# Screening crystals of space group P2_1 that contain oxygen for a set minimum direct gap

Candidate by candidate, LDA calculations in VASP 6.6.1 test 9 crystals of space group P2_1 that contain oxygen for a minimum direct gap within 0.10 eV of 2.41 eV. The atomic positions and cell shapes are relaxed beforehand with PBEsol.

The mean atomic mass of every candidate is already known, as the table below lists.

| candidate | mean atomic mass (u) |
|---|---|
| YTaO4 | 56 |
| LaTaO4 | 64 |
| AlNO4 | 17 |
| AlPO4 | 20 |
| SiGeN2O | 29 |
| LuTaO4 | 70 |
| ScTaO4 | 48 |
| HfTiO4 | 48 |
| NbAlO4 | 31 |

For crystals of space group P2_1 that contain oxygen, earlier results link the two properties in opposite directions: where the mean atomic mass is higher, the minimum direct gap is mostly smaller. That pattern steers the search. The first candidate is SiGeN2O, and its minimum direct gap comes out at 3.66 eV. Since the value lies above the target, we choose HfTiO4 for its higher mean atomic mass, 48 u. Its result is 2.47 eV. With that, the search finds its crystal and ends.